### Tuning the band gap of Y2ScInN4 (R3m) by biaxial strain in the (0001) plane

This section describes a search for the biaxial strain in the (0001) plane that brings the band gap of Y2ScInN4 (R3m) to 0.502 eV, with a tolerance of 0.020 eV. All runs use PBE in SIESTA. No setting other than -3.6, -2.4, -1.2 and 0 % can be used in a run.

At −1.2 %, a value of 0.744 eV is obtained in the first run.
The result is too high, and one run does not show which way the setting should be changed. A second run is therefore made at −3.6 %, giving 0.508 eV.
This result is accepted as within the tolerance, and the search is concluded.